We look for the shear strain between [100] and [001] at which GaAlAs2 (P-4m2) has a mean nearest-neighbour distance of 2.4491 Å, within 0.0010 Å, and run PET-OMat-S+D3(BJ) calculations in UPET 0.3.1 to find it. Only 0, +1.8, +3.6 and +5.4 % are available as settings for the runs.

At +3.6 %, the first calculation yields 2.4417 Å. The value is too low. With only one run we cannot tell the direction, so a second run at +5.4 % follows and gives 2.4341 Å. A straight line through the last two runs reaches the target at about +1.8 %. The nearest available setting is +1.8 %, which gives 2.4495 Å. This meets the target of 2.4491 Å within the tolerance, which ends the search after three runs.